Calculations with PBE in VASP are used to determine the pressure at which La2WMoN6 (Pmm2) has a density of 8.223 g/cm³, to within 0.040 g/cm³. No settings other than 0, 2.5, 5 and 10 GPa were considered in the runs.

At 10 GPa, the initial run returns 8.485 g/cm³. The current value is too high, and the physics offers a clear guide here: pressure raises the density. Following this, the search turns to 2.5 GPa, where the value is 8.008 g/cm³. From a linear estimate based on the last two runs, the target should lie near 5.9 GPa. A run at the nearest available setting, 5 GPa, gives 8.225 g/cm³. With the result now inside the tolerance, the search ends. It required three runs in all.